This search goes through 15 crystals of space group P4/mmm to find a maximum instantaneous d-shell moment of 0.6 μB, within 0.1 μB. We calculate the maximum instantaneous d-shell moment with PBEsol+DMFT in w2dynamics for one crystal at a time. A relaxation with r2SCAN precedes these calculations and supplies the structures. The DMFT results are for the paramagnetic state at 600 K.

For each candidate, the maximum lasting d-shell moment is already known from earlier calculations:

| candidate | max. lasting moment of a d shell (μB) |
|---|---|
| HfZnPd6 | 0.0 |
| MnFe | 0.7 |
| NbAl3Mo4 | 0.1 |
| CoPt | 1.4 |
| VAlCo2 | 0.6 |
| Al3Ni2Ag | 0.0 |
| Sr2Ti2O5 | 0.2 |
| AgPd2Sn | 0.0 |
| Ca2Cr2O5 | 2.8 |
| K2PdCl4 | 0.0 |
| GaRh5P | 0.1 |
| GaNi5P | 0.0 |
| MgCuO2 | 0.9 |
| Ru4SiGe | 0.2 |
| Al3Co2Ag | 0.2 |

To choose among the candidates, the search uses what earlier results show for crystals of space group P4/mmm, namely that a larger maximum lasting d-shell moment mostly comes with a larger maximum instantaneous d-shell moment.

1. Starting with Ca2Cr2O5, we find a maximum instantaneous d-shell moment of 3.0 μB.
2. Too high, so we pick a crystal with a smaller maximum lasting d-shell moment, namely HfZnPd6 at 0.0 μB. It yields 0.6 μB.

So the search ends here, with the crystal it looks for.